At which biaxial strain in the (0001) plane does the mean nearest-neighbour distance of HfTe2 (CdI2 type) reach 2.8900 Å, within 0.0020 Å? Calculations with PBE+D3(BJ) in VASP should answer this. Only a fixed set of settings can be run here: 0, +1.2, +2.4 and +3.6 %.

Run one is at +3.6 % and yields 2.8946 Å. So far the result is too high. We know that stretching a crystal usually moves its atoms apart. That points to +1.2 %, which gives 2.8778 Å. A straight line through the last two runs reaches the target at about +2.9 %. The nearest available setting is +2.4 %, which gives 2.8860 Å. The search ends without a match. The target of 2.8900 Å falls between the results for +2.4 % and +3.6 %, two neighbouring settings, and neither result is close enough. +2.4 % comes nearest with 2.8860 Å. Interpolating linearly puts the target at about +3.0 %.

Below is a summary of the runs, in the sequence they were carried out.

```
strain (%),mean nearest-neighbour distance (Å)
3.6,2.8946
1.2,2.8778
2.4,2.8860
```